Which strain along [0001] under uniaxial stress gives BaTiNi2Sb2 (R3m) a transverse strain of −0.320 %, within 0.040 %? Each run is a MACE-MPA-0 calculation in MACE. Only the settings -2, -1, +1 and +2 % are open for runs.

Initial setting +2 % gives −0.458 %. Current value: too low. It is known that a crystal that is stretched in one direction usually shrinks across it. This points to −1 % as the next setting, and it gives 0.244 %.

On a straight line through the last two runs, the target falls at about +1.4 %. The run at +1 %, closest to that, gives −0.234 %. The target of −0.320 % falls between the results of two adjacent settings, +1 % and +2 %. Both miss the tolerance, so the search stops without a match. The best available is +1 % at −0.234 %. A linear estimate places the target at about +1.4 %.